## Identification of a crystal with a given maximum zone-centre phonon frequency without LO shift among crystals of space group Pmm2

Among 10 crystals of space group Pmm2, we seek a crystal whose maximum zone-centre phonon frequency without LO shift equals 748 cm⁻¹ to within 20 cm⁻¹. Candidates are calculated one after the other with r2SCAN, using VASP. The following table lists the candidates together with their volume per atom, taken from earlier calculations.

```
candidate   volume per atom (Å³)
In4AsP3                     26.4
VCd2SbAs4                   27.0
SnPbSe2                     28.8
GaInSbP                     27.2
Al3BN4                       9.2
InBSbP                      21.5
CdHgTeSe                    32.3
TaCd2SbAs4                  28.3
Si7Sn                       21.7
NbCd2SbAs4                  28.3
```

For crystals of space group Pmm2, previous calculations indicate that the maximum zone-centre phonon frequency without LO shift is mostly lower where the volume per atom is larger. The candidates are selected on this basis.

For TaCd2SbAs4, the first candidate, the calculation gives 271 cm⁻¹.

The result falls short of the target. The next candidate is therefore InBSbP, whose volume per atom is smaller at 21.5 Å³. Its result is 755 cm⁻¹.

The crystal thus meets the target of 748 cm⁻¹, and no further candidate is examined.